Tuning the mean nearest-neighbour distance of NiCuPd4Sn2 (Pmmm) by shear strain between [010] and [001]

Runs with MACE-MPA-0 in MACE are used to find the shear strain between [010] and [001] at which NiCuPd4Sn2 (Pmmm) reaches a mean nearest-neighbour distance of 2.722 Å. A deviation of up to 0.001 Å is accepted. The settings available for runs are 0, +1.5, +3 and +4.5 %, and no others.

We start at +1.5 %. The result is 2.726 Å. This lies above the target. A second run at 0 % should show which way to go. It yields 2.728 Å.

The last two runs, joined by a straight line, hit the target near +4.5 %. The closest available setting is +4.5 %, which gives 2.716 Å. The results at +1.5 % and +4.5 % bracket the target. So we try +3 %, which lies between them. The result is 2.722 Å. This result meets the target. The search stops after four runs.